**A crystal with the wanted formation energy among crystals of space group Immm**

The question was which of 8 crystals of space group Immm has a formation energy of -0.507 eV/atom, within 0.070 eV/atom. I calculated the formation energy one candidate at a time with PBE in VASP 6.6.1.

From calculations done before, the mean nearest-neighbour distance of each candidate is as follows:

| candidate | mean nearest-neighbour distance (Å) |
|---|---|
| Sc2InN3 | 2.2483 |
| Cs2ZrAsP | 2.9852 |
| Mg6SiSn2 | 2.8139 |
| YIn2N3 | 2.3518 |
| V3SnO8 | 1.9484 |
| ZrTi2RuO8 | 1.9871 |
| Li4AgCl5 | 2.5620 |
| Pb3TeSe2 | 3.1184 |

To choose, I relied on what earlier results show for crystals of space group Immm: where the mean nearest-neighbour distance is larger, the formation energy is mostly higher too.

Li4AgCl5 came first and gave -1.548 eV/atom. That is too low, so the next candidate needed a larger mean nearest-neighbour distance: Pb3TeSe2, with 3.1184 Å. It gave -0.504 eV/atom. So the answer is Pb3TeSe2, at -0.504 eV/atom. It took two runs.